Out of 9 crystals of space group P1 that contain phosphorus we seek one whose shear modulus is 23.25 GPa to within 3.00 GPa, computing the shear modulus for one candidate at a time with PET-OMat-S in UPET. The following values of volume per atom come from earlier calculations on the candidates.

\begin{tabular}{lr}
\hline
candidate & volume per atom (Å³) \\
\hline
Ta3Nb3P4N2 & 14.48 \\
Al3Ga2In3As2P6 & 23.50 \\
Ga6Sb2AsP3 & 24.12 \\
AlGaBiP & 26.70 \\
MgW2P2O10 & 13.15 \\
In4Sb2AsP & 32.11 \\
Ta3Nb3P2N4 & 12.84 \\
TaNbP2 & 16.04 \\
Mg2AsP7 & 20.35 \\
\hline
\end{tabular}

For crystals of space group P1 that contain phosphorus, earlier results suggest that the volume per atom and the shear modulus mostly move in opposite directions. Candidates with a larger volume per atom are therefore expected to have a lower shear modulus.

1. The first candidate is TaNbP2, with a shear modulus of 111.84 GPa.
2. The value is too high. We move to a larger volume per atom and take In4Sb2AsP (32.11 Å³), which gives 22.21 GPa.

The deviation is within the tolerance. The crystal sought has therefore been found after two runs.